We want the pressure at which Mg3CdO4 (Pm-3m) has a maximum zone-centre phonon frequency without LO shift of 603.35 cm⁻¹, give or take 2.00 cm⁻¹. The runs below use PBEsol in VASP. The settings available are 0, 1.5, 3, 4.5 and 6 GPa. No other values can be run.

A first calculation at 0 GPa comes out at 567.94 cm⁻¹. Since the opening run sat at an extreme of the available settings and fell short, there is only one direction left to go. The next choice is therefore 3 GPa, which gives 585.21 cm⁻¹. From the last two results, a straight line hits the target at roughly 6.2 GPa. The nearest setting, 6 GPa, gives 602.97 cm⁻¹. That meets the target within the tolerance, and the search ends here.

To keep things easy to follow, all runs are collected below in the order they were done.

```
pressure (GPa),"max. phonon at Γ, no LO shift (cm⁻¹)"
0,567.94
3,585.21
6,602.97
```